Goal: find the biaxial strain in the (0001) plane at which the density of GeSn4C3 (R3m) reaches 6.16 g/cm³, within 0.01 g/cm³. We run rev-vdW-DF2 calculations in VASP 6.6.1. The only settings we can calculate are 0, +0.8, +1.6 and +2.4 %.

The run at 0 % gives 6.36 g/cm³. We know that stretching a crystal usually lowers its density. With the value too high, the next setting is +0.8 %, and it returns 6.31 g/cm³. We continue in the same direction, to +1.6 %, since the last step falls short. Result: 6.24 g/cm³. Drawing a straight line through the last two points puts the target near +2.51 %. At +2.4 %, the nearest option, we obtain 6.17 g/cm³. This is within the tolerance, so the search stops here.